## A wanted surface energy among films that contain vanadium: search notes

Aim: find which of 9 films that contain vanadium reaches a surface energy of 1.28 J/m², give or take 0.05 J/m². Method r2SCAN, program unnamed, one crystal at a time.

I collect the mean nearest-neighbour distance of each candidate from earlier calculations in the table below.

| candidate | crystal structure | film | mean nearest-neighbour distance (Å) |
|---|---|---|---|
| VCrAs2(010) | Pmc2_1 | 18.5 Å | 2.377 |
| HfVO4(010) | Cmmm | 13.2 Å | 1.921 |
| V3Cu2(001) | I4/mmm | 6.9 Å | 2.550 |
| TiVC2(110) | P4/mmm | 12.6 Å | 2.062 |
| MgVO3(110) | Cmcm | 9.3 Å | 1.779 |
| VMoN2(11-20) | P6_3/mmc | 4.2 Å | 1.985 |
| Ca2VN3(001) | C2/c | 5.7 Å | 1.953 |
| V3GeN(110) | Cmcm | 11.5 Å | 2.047 |
| V4Pd5(001) | I4/mmm | 3.7 Å | 2.442 |

My choice follows earlier results for films that contain vanadium, in which a larger mean nearest-neighbour distance mostly came with a higher surface energy.

The first crystal I calculate is V4Pd5(001), with a surface energy of 1.94 J/m².

Too high. I switch to a smaller mean nearest-neighbour distance, choosing V3GeN(110) at 2.047 Å: 2.36 J/m².

V3GeN(110) does not follow the guide: its result is further off. So mean nearest-neighbour distance is not the only thing that matters, and I continue. Since the value is too high, I pick MgVO3(110), whose mean nearest-neighbour distance is smaller at 1.779 Å. Result: 1.29 J/m².

This is the crystal I was looking for, and the search ends after three runs.